Out of 10 films with (010) faces, we wanted the one whose electron affinity is 5.10 eV, give or take 0.10 eV. Each candidate was calculated in turn with r2SCAN, using VASP. Before these calculations, the structures were relaxed with PBEsol, which is a different method from the one used for the values here. We already have the band gap of each candidate from previous calculations. They are:

```
candidate       crystal structure                     film  band gap (eV)
B2AsN(010)                   C2/m                    5.3 Å          0.271
GaIn2As3(010)                  Cc                   12.6 Å          1.040
Al2InP3(010)                 Imm2                    5.9 Å          0.636
ZrHfSeO3(010)                   –  10 Å, Se at the surface          2.228
Bi4Te3S3(010)                  Cm                    4.2 Å          1.645
MgCd3S4(010)               P2_1/m                    9.5 Å          0.348
NaCo2AgO4(010)               C2/m                    5.7 Å          0.692
MgZn3O4(010)                   Cm                    8.1 Å          2.179
PbF2(010)                    Pnma                    5.8 Å          4.885
LaYO3(010)                 P2_1/m                    7.5 Å          3.405
```

For films with (010) faces, earlier results suggest a trend: the band gap and the electron affinity tend to move in opposite directions, so those with a larger band gap mostly have a smaller electron affinity. This guides which one to pick.

For the first run I took MgZn3O4(010), and the result is 3.90 eV. The result is below the target. I therefore moved to a crystal with a smaller band gap, namely GaIn2As3(010) (1.040 eV), which gives 4.10 eV. That is too low, so the next candidate should have a smaller band gap: B2AsN(010), with a band gap of 0.271 eV. It gives 5.09 eV. This is close enough to the target of 5.10 eV, so the search ends here, after three runs.